# Which pressure gives ZrO2 (fluorite) the mean nearest-neighbour distance we want?

For ZrO2 (fluorite), the aim is a mean nearest-neighbour distance of 2.209 Å, within 0.001 Å. The question is what pressure gets there, and PBE calculations in the unnamed plane-wave code answer it. Runs are possible at 0, 2, 4 and 6 GPa, and at no other settings.

The search opens at 0 GPa, with a result of 2.215 Å. It is well established that pressure usually brings the atoms closer together. Given that the current value is too high, 4 GPa is the natural next choice, and it yields 2.203 Å. Drawing a straight line through the last two results points to roughly 2.0 GPa. The closest setting on offer, 2 GPa, yields 2.209 Å. That meets the target within the tolerance, so no further runs are needed.

Here are all of those runs side by side, in the order in which they were carried out.

```
pressure (GPa)	mean nearest-neighbour distance (Å)
0	2.215
4	2.203
2	2.209
```